I looked among 12 crystals of three elements for a minimum direct gap of 1.684 eV, within 0.100 eV. The minimum direct gap was calculated for one candidate after another, with PBE in CP2K. I had relaxed the crystal structures with r2SCAN before these calculations.

Below, each candidate is listed with its known mean atomic mass.

<table>
<tr><th>candidate</th><th>structure</th><th>mean atomic mass (u)</th></tr>
<tr><td>TlSbO3</td><td>R-3</td><td>75</td></tr>
<tr><td>Al2SiO5</td><td>P-1</td><td>20</td></tr>
<tr><td>TiSi2O6</td><td>C222</td><td>22</td></tr>
<tr><td>Cs3AgS</td><td>P6_3/mmc</td><td>108</td></tr>
<tr><td>TiSiO4</td><td>C2/m</td><td>23</td></tr>
<tr><td>TiSiO4</td><td>P321</td><td>23</td></tr>
<tr><td>SiGe3O8</td><td>P2</td><td>31</td></tr>
<tr><td>Zr3TiO8</td><td>P4/mmm</td><td>37</td></tr>
<tr><td>Zr3Hf2O10</td><td>C2/m</td><td>53</td></tr>
<tr><td>MgSiN2</td><td>R-3m</td><td>20</td></tr>
<tr><td>ZrTi3O8</td><td>Immm</td><td>30</td></tr>
<tr><td>Cd4CCl4</td><td>I4/mmm</td><td>67</td></tr>
</table>

For crystals of three elements, earlier results indicate that a higher mean atomic mass mostly goes with a smaller value of minimum direct gap, and I chose the candidates with this in mind. My first calculation was for Al2SiO5. The result is 5.823 eV. That is too high, so I turned next to a crystal with a higher mean atomic mass: Cs3AgS, whose mean atomic mass is 108 u. It gives 1.723 eV. This is the crystal sought, with a value that matches 1.684 eV within the tolerance.